At which biaxial strain in the (001) plane does the mean nearest-neighbour distance of AlAs (zinc blende) reach 2.4729 Å, within 0.0010 Å? We answer this with PET-OMat-S calculations in UPET. Our calculations admit no settings other than -3, -2, -1 and 0 %.

The first run, at 0 %, gives 2.4825 Å. So far the value is too high. Given that stretching a crystal usually moves its atoms apart, the search turns to −2 %, where the calculation yields 2.4649 Å.

From a linear estimate through the last two points, the target lies at about −1.1 %. At −1 %, the closest available setting, the calculation gives 2.4735 Å. The value falls within the tolerance, which concludes the search.